## PbCO3 (Pnma): setting the volume per atom by biaxial strain in the (001) plane

Goal: find the biaxial strain in the (001) plane at which PbCO3 (Pnma) has a volume per atom of 14.14 Å³ within 0.03 Å³, using PBE calculations in VASP 6.6.1. At settings other than -1, 0, +1 and +2 %, no runs can be done.

A first calculation at +2 % returns 14.35 Å³. Next is 0 %, chosen because stretching a crystal usually gives it more volume and the value so far is too high. It gives 14.09 Å³.

The target lies between the results at 0 % and +2 %, so +1 % is next. It gives 14.22 Å³. No setting meets the tolerance. The neighbouring settings 0 % and +1 % bracket the target of 14.14 Å³, but neither result lies close enough. Closest is 0 %, at 14.09 Å³. A straight line between the two results reaches the target at about +0.4 %.